Using number of layers to steer B4PN3 (R-3m) toward a chosen band gap

The aim is to find the number of layers at which B4PN3 (R-3m) has a band gap of 3.287 eV, to within 0.030 eV. The runs use r2SCAN+D3(BJ) in VASP. We can only run the calculations at 1, 2, 3 and 5 layers.

At 3 layers, the first result is 3.135 eV. Since the value is too low and one run cannot tell the direction, we also run at 2 layers. The result is 3.303 eV. This meets the target of 3.287 eV within the tolerance. The search is complete.